# Locating a desired value of Debye temperature among crystals of space group Pmmn

To find which of 11 crystals of space group Pmmn reaches a Debye temperature of 531.8 K to within 20.0 K, candidates were calculated in turn using MACE-MPA-0 as implemented in MACE. The candidates and their mean nearest-neighbour distance, as known from earlier calculations, are set out below.

| candidate | mean nearest-neighbour distance (Å) |
|---|---|
| HfNb3Ge4 | 2.6663 |
| RbNaO2 | 2.0935 |
| Cs3CuGe4 | 2.9619 |
| ZrNbC2 | 2.2752 |
| Gd4BiSbO4 | 2.5180 |
| Li6BiSb | 2.8510 |
| FePd3 | 2.7225 |
| SiGeSn2O8 | 1.8781 |
| VCu3 | 2.5665 |
| Zr2HfN3 | 2.2670 |
| SiGe2SnO8 | 1.8642 |

In earlier results for crystals of space group Pmmn, the Debye temperature mostly falls as the mean nearest-neighbour distance rises, and this relation guided which candidate came next.

A calculation for VCu3, the first candidate, yields 365.0 K. As the value is below the target, Zr2HfN3 is chosen next for its smaller mean nearest-neighbour distance of 2.2670 Å, and it gives 538.2 K. This crystal is therefore the one that was sought, and the search ended there.